**Picking one of the crystals that contain silicon by its longitudinal speed of sound**

Among 13 crystals that contain silicon, which one reaches a longitudinal speed of sound of 8.304 km/s, within 0.100 km/s? We calculate the longitudinal speed of sound with SevenNet-l3i5 in SevenNet 0.13.0, candidate by candidate.

The table gives the known mean atomic mass of each candidate:

| candidate | mean atomic mass (u) |
|---|---|
| HfTaSiC (R3m) | 99.88 |
| Ni3RuSi3Ge (Pm) | 54.25 |
| Mg4Si2GeSnO12 (P1) | 26.84 |
| LuTaSi2O8 (I-4m2) | 45.01 |
| Y2SiGeO7 (Cm) | 35.50 |
| CoNiW2Si2 (R-3m) | 90.25 |
| Si2Ge3Sn (Imm2) | 65.46 |
| ZnIn2SiO6 (R-3) | 41.91 |
| TiCoSi (half-Heusler) | 44.96 |
| HfSi7C8 (P3m1) | 29.45 |
| Ru8Si7Ge (R3) | 67.36 |
| TiSiO4 (I4_1md) | 23.32 |
| Cd4SiSnO8 (P2/m) | 51.74 |

Among crystals that contain silicon, a higher mean atomic mass mostly goes with a lower longitudinal speed of sound. Earlier results show this. It guides which candidate to try next.

1. The search begins with Ru8Si7Ge, which gives 4.898 km/s.
2. Too low. The next choice is TiSiO4, whose mean atomic mass is lower, at 23.32 u. Its result is 9.735 km/s.
3. Linear estimate from the last two results: mean atomic mass about 36.35 u. Closest remaining candidate Y2SiGeO7 (35.50 u) gives 6.825 km/s.
4. The linear estimate from the last two results is a mean atomic mass of about 29.31 u. Among the remaining candidates, HfSi7C8 is nearest, with 29.45 u. The result is 8.335 km/s.

This is the crystal we were looking for. Its result matches the target, 8.304 km/s.